The question is at which biaxial strain in the (100) plane the density of Hf4TiC5 (Immm) reaches 11.50 g/cm³, within 0.03 g/cm³. It is answered by calculations with r2SCAN in VASP. At settings other than -1.6, -0.8, 0, +0.8 and +1.6 %, no runs could be done.

The calculation at +1.6 % serves as a starting point and gives 11.07 g/cm³. The current result is too low, and stretching a crystal usually lowers its density. This fixes the side on which the next setting is chosen. At +0.8 % the calculation gives 11.21 g/cm³. A linear estimate from the last two results places the target near −0.86 %. The run is made at −0.8 %, the closest available setting, and yields 11.49 g/cm³. This lies within the tolerance, and the search ends after three runs.